Using UPET 0.3.1 with PET-OMat-S, we calculate the elastic constant C12 of 10 crystals of space group P-4m2 one at a time, until one reaches 44.65 GPa within 5.00 GPa.

The following table gives the volume per atom for each candidate, as obtained in earlier calculations.

| candidate | volume per atom (Å³) |
|---|---|
| Mg3CdO4 | 13.35 |
| HfSiC2 | 13.23 |
| Zr2HfNbO8 | 11.32 |
| TiNb3Co8 | 12.54 |
| La2CoCuSb4 | 24.75 |
| Hf3TiMo8 | 17.78 |
| Cd2TeSe | 33.05 |
| Ga2AsP | 22.29 |
| Ga2SbAs | 26.87 |
| FeCo4Ni3 | 10.92 |

Among crystals of space group P-4m2, a larger volume per atom has mostly gone together with a lower elastic constant C12 in earlier results. This helps us decide which candidate to try next. For Zr2HfNbO8, the first crystal we calculate, the elastic constant C12 is 207.05 GPa. We are above the target, and a crystal with a larger volume per atom comes next: Cd2TeSe, at 33.05 Å³. Its result is 21.93 GPa. The result is below the target. We therefore choose a candidate with a smaller volume per atom, namely Ga2SbAs at 26.87 Å³, and obtain 18.36 GPa. For Ga2SbAs, the value went the wrong way, contrary to the rule of thumb. The volume per atom evidently does not decide everything, and the search goes on. We are below the target, and a crystal with a smaller volume per atom comes next: La2CoCuSb4, at 24.75 Å³. Its result is 40.89 GPa. This crystal is the one we were looking for, so the search ends here.